Let us find, among 9 sheets that contain oxygen, one whose ionisation energy is 5.284 eV within 0.080 eV. We calculate the candidates one by one with HSE06@PBE in GPAW 26.7.0. All crystal structures were first relaxed with r2SCAN+rVV10, and the calculations were then done on those structures. We start from the band gap of the candidates, which earlier calculations provide:

| candidate | form | band gap (eV) |
|---|---|---|
| B2O3 | 4 layers | 6.84 |
| Hg2MoO4 | 2 layers | 3.07 |
| MgH2O2 | 4 layers | 5.01 |
| HfSnO3 | single layer | 4.67 |
| SnPHO3 | single layer | 5.11 |
| SnPbO2 | single layer | 3.40 |
| NbSn2BiO6 | single layer | 3.93 |
| CdH2O2 | single layer | 3.89 |
| GeO | 5 layers | 1.69 |

For sheets that contain oxygen, earlier results show the band gap and the ionisation energy mostly rising together, so a larger band gap suggests a higher ionisation energy. That guides our choice.

Starting with NbSn2BiO6, we get 6.054 eV. Since the result exceeds the target, the next candidate has a smaller band gap. This is Hg2MoO4 (3.07 eV), which gives 7.347 eV. Contrary to what we expected, Hg2MoO4 is further from the target. Clearly, more than the band gap matters. Since the result exceeds the target, the next candidate has a smaller band gap. This is GeO (1.69 eV), which gives 5.279 eV. This crystal meets the target, and we have found it after three runs.